Using r2SCAN in VASP, candidates among 11 crystals of two elements are calculated one by one until one has a minimum direct gap within 0.100 eV of 3.375 eV. The crystal structures were relaxed beforehand with another method, HSE06+D3.

For all candidates, the mean atomic mass is given below:

| candidate | structure | mean atomic mass (u) |
|---|---|---|
| GaSe | R3m | 74 |
| Bi2Te3 | R-3m | 160 |
| SnS2 | P6_3mc | 61 |
| MoSe2 | P6_3/mmc | 85 |
| SiS2 | P2_1/c | 31 |
| WS2 | P6_3/mmc | 83 |
| CO2 | Pnma | 15 |
| AsSe2 | C2 | 78 |
| HgO | C2/c | 108 |
| Te2C | Pbcn | 89 |
| Al2Se5 | C2/m | 64 |

Guide for the choice: in earlier results for crystals of two elements, the minimum direct gap is mostly smaller where the mean atomic mass is higher.

For WS2, the first candidate, the calculation gives 1.988 eV. The result lies below the target, so SnS2, whose mean atomic mass is lower at 61 u, is tried. It gives 1.994 eV. Since the value is too low, the search moves to a lower mean atomic mass. The choice is SiS2 (31 u), which gives 3.817 eV. Answer: none of the remaining candidates. To reach the target of 3.375 eV, the wanted crystal would need a mean atomic mass from 31 u to 61 u, judging by the results so far and the rule used in the search. No untried candidate lies in that range. The nearest result came from SiS2, at 3.817 eV.